## Finding the strain along [110] under uniaxial stress that gives SrHfO3 (I4/mcm) a desired band gap

The question here is at which strain along [110] under uniaxial stress the band gap of SrHfO3 (I4/mcm) reaches 4.660 eV, within 0.001 eV. Calculations with r2SCAN in VASP 6.6.1 are used to answer it. Calculations are available only at the following settings: -1.5, -0.75, 0, +0.75 and +1.5 %.

The first run, at 0 %, gives 4.654 eV. Being below the target, this result calls for a second run to find the trend. At +0.75 % we obtain 4.617 eV.

The result moved the wrong way, so the next run lies on the other side, at -0.75 %, and gives 4.656 eV. Since the last step helped but fell short, we take a further step to -1.5 %, which gives 4.662 eV. The two neighbouring settings -1.5 % and -0.75 % bracket the target of 4.660 eV, and neither comes within the tolerance. The nearer result belongs to -1.5 % and equals 4.662 eV. Drawing a straight line between the two results suggests that the target would be reached at about -1.25 %.

To summarise the procedure, the runs are set out below in the order in which they were carried out.

```
strain (%),band gap (eV)
0,4.654
0.75,4.617
-0.75,4.656
-1.5,4.662
```